Finding the shear strain between [11-20] and [1-100] at which WSe2 (P6_3/mmc) reaches a target mean nearest-neighbour distance

Here the task is to tune the shear strain between [11-20] and [1-100] until the mean nearest-neighbour distance of WSe2 (P6_3/mmc) is 2.5077 Å, within 0.0009 Å. The runs are done with HSE06+D3 in VASP. The available runs cover 0, +1.2, +2.4 and +3.6 %, and no other settings.

Starting at +3.6 %, we obtain 2.5007 Å.

With +1.2 %, the next run gives 2.5097 Å. This is the only direction left, because the first run used the last setting at one end of the range and its value was too low.

With the target bracketed by +1.2 % and +3.6 %, the next setting is +2.4 %. It gives 2.5051 Å.

None of the available settings works. The results for the neighbouring settings +1.2 % and +2.4 % lie on either side of 2.5077 Å, each outside the tolerance. The best we can offer is +1.2 %, at 2.5097 Å. A straight line between the two results gives about +1.7 % for the target.